I look among 12 crystals that contain selenium for one with a minimum direct gap of 1.00 eV, to within 0.06 eV. Each candidate is calculated in turn with BEEF-vdW in VASP 6.6.1. From earlier calculations I already have the formation energy of each candidate:

| candidate | formation energy (eV/atom) |
|---|---|
| TiZnCu2Se2S2 (Fmm2) | -0.697 |
| ScAuSe2 (R-3m) | -1.045 |
| Sb2SeO2 (I4/mmm) | -0.889 |
| Cd2Pb2Te3Se (P3m1) | -0.382 |
| Bi2SeO2 (I4/mmm) | -1.018 |
| SiSe2 (C222_1) | -0.286 |
| Cu2HgSiTeSeS2 (Cm) | -0.262 |
| HfSiSe4 (I4_1/amd) | -0.662 |
| Mg2AlAgSe4 (I-42m) | -0.960 |
| Y2Si2Se7 (C2/m) | -0.888 |
| BaYSe2F (P4/mmm) | -2.630 |
| WMo2Te4Se2 (P3m1) | -0.292 |

My choice follows earlier results for crystals that contain selenium, in which a higher formation energy mostly came with a smaller minimum direct gap. For Mg2AlAgSe4, the first candidate, the minimum direct gap is 1.90 eV. Too high. I switch to a higher formation energy, choosing Cu2HgSiTeSeS2 at -0.262 eV/atom: 0.30 eV. The linear estimate from the last two results is a formation energy of roughly -0.567 eV/atom. The closest remaining candidate is HfSiSe4, at -0.662 eV/atom. Result: 0.87 eV. Linear estimate: a formation energy of about -0.753 eV/atom. Among the remaining crystals TiZnCu2Se2S2 comes closest at -0.697 eV/atom. It gives 0.59 eV. Against the rule of thumb, TiZnCu2Se2S2 takes me further from the target. The formation energy alone does not decide it, and I go on. Since the value is too low, I pick Sb2SeO2, whose formation energy is lower at -0.889 eV/atom. Result: 1.15 eV. A straight line through the last two results puts the target at a formation energy of about -0.838 eV/atom. Of the candidates left, Y2Si2Se7 is nearest (-0.888 eV/atom), and it gives 1.00 eV. This is the crystal sought. Search finished after six runs.